In this part I wanted to find out which of 13 crystals of space group P3m1 has a density of 9.650 g/cm³, within 0.300 g/cm³. I calculated the density for one candidate at a time with PBEsol in GPAW 26.7.0.

Since the mean atomic mass was already available for all candidates, I collected it in this table.

| candidate | mean atomic mass (u) |
|---|---|
| InNiAuPd | 119.23 |
| HfTiSi2C4 | 41.32 |
| HfWN | 125.45 |
| Si5Sn7 | 80.95 |
| Al3BiSbAs | 81.10 |
| MnMoH | 50.63 |
| AlWN2 | 59.71 |
| La2Al3Ga3PdPt3 | 104.97 |
| BeGeSb2 | 81.29 |
| InHgPt | 170.16 |
| Ca3SiSe | 45.46 |
| Zn3Cd3Se5S | 80.02 |
| Nb2Si4Ge3C3 | 46.01 |

Among crystals of space group P3m1, a higher mean atomic mass mostly goes with a higher density, according to earlier results. This helped me decide which candidate to try.

1. I started with AlWN2, which gave 8.973 g/cm³.
2. This was too low, so I chose a crystal with a higher mean atomic mass next: Zn3Cd3Se5S, whose mean atomic mass is 80.02 u. It gave 5.414 g/cm³.
3. Against my expectation, Zn3Cd3Se5S moved the result away from the target. So other things besides the mean atomic mass must play a role, and I carried on. Since the result was below the target, I moved to a higher mean atomic mass and tried InNiAuPd (119.23 u), which gave 12.438 g/cm³.
4. From a linear estimate based on the last two results, the target should lie near a mean atomic mass of 103.67 u. The closest remaining candidate was La2Al3Ga3PdPt3, at 104.97 u, which gave 9.567 g/cm³.

This crystal matches the target of 9.650 g/cm³ within the tolerance, which ended my search.